At which biaxial strain in the (0001) plane does Si7SnC8 (P3m1) have a mean nearest-neighbour distance of 1.9006 Å, within 0.0010 Å? We answer this question with r2SCAN calculations in the unnamed plane-wave code. The calculations are possible at -2.4, -1.2, 0, +1.2 and +2.4 % and at no other setting.

We begin with a run at -2.4 %, which gives 1.8815 Å. So far the result is too low. We know that stretching a crystal usually moves its atoms apart. This points to -1.2 %, which yields 1.8906 Å. A linear estimate from the last two points puts the target at about +0.1 %. The closest setting available is 0 %, and it yields 1.8946 Å.

We keep the direction of the last step and go further, to +1.2 %, where we get 1.8982 Å. Drawing a straight line through the last two results, we place the target at about +2.0 %. At +2.4 %, the nearest setting we can use, the result is 1.9012 Å. The result falls within the tolerance, so no further run is needed.

To keep track of the steps, the table below sets out every run in the order in which it happens.

```
strain (%)  mean nearest-neighbour distance (Å)
-2.4                                     1.8815
-1.2                                     1.8906
0                                        1.8946
1.2                                      1.8982
2.4                                      1.9012
```